Which of the crystals of two elements had the wanted longitudinal speed of sound

To find which of 9 crystals of two elements reached a longitudinal speed of sound of 3.8 km/s, within 0.1 km/s, candidates were calculated singly with PET-OMAD-S in UPET.

Previous calculations supplied the starting point, namely the volume per atom of each candidate, listed here.

| candidate | structure | volume per atom (Å³) |
|---|---|---|
| TiMo | Cmmm | 15.4 |
| InSb | zinc blende | 34.6 |
| AlNi | C2/m | 12.0 |
| NiCu2 | fluorite | 13.1 |
| Ga3Ni2 | P-3m1 | 13.5 |
| TiIr3 | Cu3Au type | 14.1 |
| GaIr | Pnma | 14.8 |
| InAs | NiAs type | 23.0 |
| Al3Pt | Pm-3n | 15.1 |

Earlier results for crystals of two elements showed that those with a larger volume per atom mostly had a lower longitudinal speed of sound, and this guided the choice.

1. The first candidate was AlNi, with a longitudinal speed of sound of 6.4 km/s.
2. Since the value was above the target, InSb was tried next, with a larger volume per atom of 34.6 Å³. The result was 3.8 km/s.

InSb met the target with 3.8 km/s, after two runs.